**Finding the share of Ge replaced by Si that gives HfMn3Fe3Ge6 (P2) a prescribed density**

For HfMn3Fe3Ge6 (P2), the density depends on the share of Ge replaced by Si. The aim is to find the setting that gives 8.3 g/cm³ within a tolerance of 0.1 g/cm³, and PET-OMat-S calculations in UPET are used for this. The settings at which a calculation may be performed are restricted to 0, 16.7, 66.7, 83.3 and 100 %.

A starting value of 6.9 g/cm³ is obtained at 100 %. The first run is made at an extreme setting and yields a value that is too low. The remaining settings all lie on one side of it, so 83.3 % is chosen next. The result is 7.3 g/cm³. The last step went in the right direction but not far enough, so the setting is moved further, to 66.7 %. This gives 7.6 g/cm³. If the last two points are joined by a straight line, the target is met at roughly 28 %. At 16.7 %, the nearest setting that can be used, the result is 8.4 g/cm³. The result agrees with the target within the tolerance, so the search is stopped after four runs.